Tuning the volume per atom of TaNbO5 (P2_1/m) by varying the biaxial strain in the (001) plane

Using PBE in VASP, we searched for the biaxial strain in the (001) plane at which the volume per atom of TaNbO5 (P2_1/m) came to 14.690 Å³, within 0.040 Å³. Calculations could be done only for the settings -1.5, 0, +1.5 and +3 %, and no values between or beyond these were available.

At 0 %, the first calculation gave 14.103 Å³. At this point the value was too low. From physics, stretching a crystal usually gives it more volume. Following this, +1.5 % was run next and gave 14.390 Å³. A linear estimate based on the last two runs gave about +3.1 %. The run at the nearest available setting, +3 %, gave 14.693 Å³. This met the target of 14.690 Å³ within the tolerance, so the search was complete.